Which isotropic strain gives the wanted volume per atom for C (graphite)

To find the isotropic strain that gives C (graphite) a volume per atom of 8.88 Å³ (within 0.06 Å³), I ran the unnamed code with PBEsol at several settings. The calculations can only be done at -5.18, 0, +0.59, +1.2 and +4.84 %, so those are the values to pick from.

The first run, at 0 %, gave 8.59 Å³. The value so far is too low. We know that a stretched lattice has more volume per atom. So I tried +0.59 % next. It gives 8.74 Å³. A straight line through the two latest results hits the target near +1.14 %. The nearest setting is +1.2 %, and there the result was 8.90 Å³. This lies within the tolerance of the target. The search took three runs.